### TiGeO4 (P-42_1m): control of the volume per atom by variation of the biaxial strain in the (001) plane

For TiGeO4 (P-42_1m), the biaxial strain in the (001) plane is sought at which a volume per atom of 10.040 Å³ is obtained, with a tolerance of 0.020 Å³. All runs were carried out with rigid-ion Morse in LAMMPS. The settings accessible to the calculations are restricted to -1.6, -0.8, 0, +0.8 and +1.6 %.

The initial run is performed at 0 % and gives 9.921 Å³. Because stretching a crystal usually gives it more volume, and the current value is too low, the search was moved to +1.6 %. There, 10.144 Å³ was obtained. Assuming a linear dependence between the last two points, the target would be reached at about +0.85 %. At +0.8 %, the nearest setting available, 10.031 Å³ is obtained. This result meets the target within the tolerance. The search was accordingly concluded, three runs having been made in all.

In the following table, every run described above is reported in the order of execution.

```
strain (%)  volume per atom (Å³)
0                          9.921
1.6                       10.144
0.8                       10.031
```